In this exercise, the Debye temperature of 11 crystals that contain tin is calculated candidate by candidate with SevenNet-0 in SevenNet, until one is found at 382.6 K within 9.0 K.

Earlier calculations provide the volume per atom for every candidate. These values are collected below.

| candidate | volume per atom (Å³) |
|---|---|
| Li4Mg2Sn2SeS7 (P1) | 23.32 |
| ZnSnO3 (R3c) | 11.75 |
| Si5GeSn2 (P-42m) | 23.80 |
| CaSn2PbO6 (P4/mmm) | 13.71 |
| Ba3Al2SnO8 (Cm) | 14.44 |
| Zn2SnF6 (P-62m) | 14.57 |
| SiSn (Imm2) | 27.28 |
| Al4SiSnO10 (Amm2) | 10.39 |
| ZnSnBi2O6 (R3) | 13.99 |
| HfRuSn2O6 (C2/m) | 13.14 |
| MgZnSn2O6 (R3) | 11.83 |

Among crystals that contain tin, a larger volume per atom has mostly gone together with a lower Debye temperature in earlier results. We use this tendency to choose among the candidates. We begin with Li4Mg2Sn2SeS7, for which the calculation gives 265.9 K. As the result is too low, we proceed to Zn2SnF6, whose volume per atom of 14.57 Å³ is smaller. The calculation gives 287.3 K. This is too low, so a crystal with a smaller volume per atom is taken next: Al4SiSnO10, with a volume per atom of 10.39 Å³. It gives 699.1 K. Assuming a straight-line relation between the last two results, we arrive at a volume per atom of about 13.60 Å³. Taking CaSn2PbO6, at 13.71 Å³ the nearest remaining, we find 467.1 K. Joining the last two results by a straight line, we expect the target at a volume per atom of roughly 14.92 Å³. Among the candidates left, Ba3Al2SnO8 (14.44 Å³) is nearest, and its result is 384.1 K. This crystal is therefore the one sought, and the search ends here.